At which biaxial strain in the (001) plane does the mean nearest-neighbour distance of LaTa2AlSe8 (C2) reach 2.546 Å, within 0.001 Å? We answer this with PBE calculations in CP2K 2026.2. Only a fixed set of settings can be used. These are 0, +1.5, +3 and +4.5 %.

The first run, at +1.5 %, gives 2.539 Å. So far the result is too low. Because stretching a crystal usually moves its atoms apart, the next setting is +3 %. It gives 2.543 Å.

Fit a straight line to the last two points. It predicts the target at about +4.1 %. So we try +4.5 %, which gives 2.546 Å. This meets the target. The search is over after three runs.